On the pressure required for a prescribed elastic constant C12 of AgBr (rock salt)

The aim is to identify the pressure for which AgBr (rock salt) exhibits an elastic constant C12 of 51 GPa within 1 GPa. The calculations employ PBEsol as implemented in VASP. In the present work, only the settings 0, 2, 4, 6 and 8 GPa were accessible to calculation.

A first calculation is made at 0 GPa, giving 40 GPa. A result that is too low at the outermost setting leaves only one direction open. The subsequent run therefore used 4 GPa, for which the value was 51 GPa. The value thus meets the target of 51 GPa within the stated tolerance, and the search ends here after two runs.